Using DD-r2SCANH in VASP 6.6.1, we calculate the band gap of 11 crystals that contain sulfur one by one until one reaches 2.7 eV within 0.1 eV. The structures used here had been relaxed with r2SCAN+D3(BJ). For guidance, the table gives the mean atomic mass of every candidate, already known.

| candidate | structure | mean atomic mass (u) |
|---|---|---|
| MoS2 | P6_3/mmc | 53 |
| SnS2 | P6_3mc | 61 |
| Al2SeS | Cm | 41 |
| In2SeS | Cm | 85 |
| H2C3S2 | P2_1/c | 15 |
| H2C7S6 | P-1 | 19 |
| WS2 | P6_3/mmc | 83 |
| HfS2 | CdI2 type | 81 |
| BS | R-3m | 21 |
| H5C9SClO | P-1 | 12 |
| InS | R3m | 73 |

Among crystals that contain sulfur, a higher mean atomic mass has mostly gone with a smaller band gap in earlier results, and the choice follows this. We start with InS. Its band gap comes out as 2.1 eV. Below target. The next candidate, Al2SeS, has a lower mean atomic mass of 41 u and gives 2.7 eV. This is the crystal that was looked for, and the search ends.